For MoP (WC type), the share of P replaced by C is varied until the lattice parameter c comes to 3.06 Å, within 0.02 Å. The calculations use PBEsol in VASP. The choice of setting is restricted to 0, 33.3, 66.7 and 100 %.

The first run, at 66.7 %, gives 2.93 Å.
This is under the target. A second point is needed to see which way to move, so the next run is at 100 %: 2.81 Å.
A linear estimate from the last two runs puts the target near 31 %. The next run is at 33.3 %, the closest setting available, and gives 3.05 Å.
This is within the tolerance, and the search ends after three runs.